To answer at which biaxial strain in its plane the minimum direct gap of ZrTiS6 (single layer) reaches 1.692 eV within 0.009 eV, runs with HSE06 in Quantum ESPRESSO are carried out. All calculations start from structures relaxed earlier with PBEsol. Only the settings 0, +1.5, +3 and +4.5 % were available for the runs.

Starting at 0 %, the calculation gives 1.518 eV.

Because the opening run already used the outermost setting and came out too low, the search could move in one direction only. The next run used +3 %, with the result 1.642 eV.

The last two runs, joined by a straight line, place the target at about +4.2 %. At +4.5 %, the nearest setting to that, the result is 1.698 eV.

With this value inside the tolerance, the search is complete after three runs.